## A target density for MoSiC2 (P3m1) and the biaxial strain in the (10-10) plane that yields it

Which biaxial strain in the (10-10) plane gives MoSiC2 (P3m1) a density of 5.23 g/cm³? A result within 0.01 g/cm³ counts as a hit. Runs are made with r2SCAN+SOC in the unnamed plane-wave code. Only a fixed set of settings is available. These are 0, +1, +2 and +3 %.

The first setting tried is 0 %. It yields 5.29 g/cm³. Our value is too high. It is known that stretching a crystal usually lowers its density. This points to +2 % as the next setting. With +2 %, the value is 5.15 g/cm³. Draw a straight line through the last two results. It meets the target near +0.9 %. The closest setting we can use is +1 %, which gives 5.22 g/cm³. The tolerance is met. The search took three runs in total.